Among 12 crystals of space group Pmn2_1, we looked for one with a minimum optical phonon frequency of 49.57 cm⁻¹, within 3.00 cm⁻¹. The minimum optical phonon frequency was calculated with PET-OMat-S in UPET 0.3.1, candidate by candidate.

We started from earlier results. The table gives the bulk modulus for each candidate.

```
candidate   bulk modulus (GPa)
VW2N3                    355.5
NbCo2ReP2                240.7
HfTiNi2Sn2               123.8
FeCoN                    224.8
CoPtSiGe                 164.6
CuAg2Sn                   81.2
Ga2SbAs                   50.9
ScTaB2                   185.5
HfVO4                    150.2
Ti2NiPtSi2               176.5
NdCoB2                   122.0
CoCuGe2                  121.0
```

Among crystals of space group Pmn2_1, a higher bulk modulus had mostly gone with a higher minimum optical phonon frequency in earlier results. We used this to choose.

A first calculation on CoCuGe2 gave a minimum optical phonon frequency of 89.24 cm⁻¹. That was too high. So a crystal with a lower bulk modulus came next: Ga2SbAs, with 50.9 GPa. It gave 51.56 cm⁻¹. This crystal met the target of 49.57 cm⁻¹. The search ended.